Finding a target Young's modulus among crystals that contain palladium

The target is a Young's modulus of 203 GPa, with a tolerance of 8 GPa, among 12 crystals that contain palladium. Each candidate is calculated separately with MACE-MPA-0 in MACE.

For each candidate, the volume per atom from earlier calculations is as follows.

```
candidate     structure  volume per atom (Å³)
NiPd2MoGe2        P-4m2                15.036
Co2Ag5Pd2Sn3       P3m1                17.385
Co4CuPdPt2         P2/m                13.113
NiPd2PtGe2        P-4m2                15.032
MnFePdPt5          Amm2                15.086
Ni3Pd2             R-3m                12.934
Fe2Pd3Pt2        I4/mmm                14.640
BaPdSiGe2          I4mm                21.670
FeCoPd2              Cm                13.804
MnFePd2            Pmmm                14.536
YZnAlPd           F-43m                18.424
CuPdSn2            Pnnm                20.126
```

For crystals that contain palladium, earlier results link a larger volume per atom to a lower Young's modulus in most cases. This is used to pick the next candidate.

First up is Fe2Pd3Pt2. Its Young's modulus comes out at 151 GPa. The result is below the target, so I moved to a crystal with a smaller volume per atom, namely Ni3Pd2 at 12.934 Å³. It gives 204 GPa. The value is acceptably close to 203 GPa, which makes this crystal the answer.